**Picking from crystals with the fcc structure a crystal with the right shear modulus**

Here is the search for a shear modulus of 110 GPa, within 5 GPa, among 8 crystals with the fcc structure. The shear modulus was calculated for one candidate at a time, with vdW-DF-cx in VASP.

The table below gives the mean nearest-neighbour distance for each candidate, taken from earlier calculations.

| candidate | mean nearest-neighbour distance (Å) |
|---|---|
| Cu | 2.5330 |
| Co | 2.4525 |
| Rh | 2.6760 |
| Pt | 2.7787 |
| Ni | 2.4542 |
| Pd | 2.7446 |
| Al | 2.8489 |
| Ir | 2.7191 |

For crystals with the fcc structure, previous results suggest that where the mean nearest-neighbour distance is larger, the shear modulus is mostly lower. I let that guide the search. I started with Cu, which came out at 56 GPa. Since the result is below the target, I picked Co, whose mean nearest-neighbour distance is smaller, at 2.4525 Å. It came out at 112 GPa. So this is the crystal in question, and the search ended after two runs.